Biaxial strain in the (100) plane required for a given mean nearest-neighbour distance of AlB3N4 (P-4m2)

Calculations with PBEsol in VASP 6.6.1 determine which biaxial strain in the (100) plane brings the mean nearest-neighbour distance of AlB3N4 (P-4m2) to 1.595 Å, within 0.001 Å. Only the settings -2.25, -1.5, -0.75 and 0 % are accessible to the calculations.

At 0 %, the first calculation yields 1.623 Å. −0.75 % is chosen next because the value so far is too high and stretching a crystal usually moves its atoms apart. It gives 1.615 Å. By a linear estimate through the last two points, the target lies at about −2.62 %. The next run uses −2.25 % and yields 1.595 Å. This meets the target of 1.595 Å within the tolerance, and the search is complete after three runs.